# Finding a crystal with a chosen maximum zone-centre phonon frequency without LO shift among crystals that contain phosphorus

The question in this section is which of 11 crystals that contain phosphorus has a maximum zone-centre phonon frequency without LO shift of 271 cm⁻¹, to within 10 cm⁻¹. The maximum zone-centre phonon frequency without LO shift was calculated one candidate at a time with PET-OMat-S in UPET.

Earlier calculations give the mean nearest-neighbour distance for every candidate, as shown in the following table.

```
candidate	structure	mean nearest-neighbour distance (Å)
NaLi2LaP2	P-3m1	2.69
Ga8As3P5	Pm	2.40
GdYP2	R-3m	2.85
Al2In4As3P3	Pmm2	2.53
K4ZnP2	R-3m	2.85
In3AsPN	P3m1	2.40
In4As2PN	R3m	2.47
Hg2PCl	P3m1	2.58
NaGaP2S7	C2	2.18
Ca2PCl	R-3m	2.89
In5BSbAs4P	Pm	2.48
```

Previous results indicate that, for crystals that contain phosphorus, those with a larger mean nearest-neighbour distance tend to have a lower maximum zone-centre phonon frequency without LO shift. I used this to select the candidates.

1. I began with K4ZnP2, which gives 399 cm⁻¹.
2. As this is too high, a crystal with a larger mean nearest-neighbour distance was needed, and Ca2PCl, at 2.89 Å, gives 266 cm⁻¹.

This is within the tolerance, so this crystal is the one that was being looked for.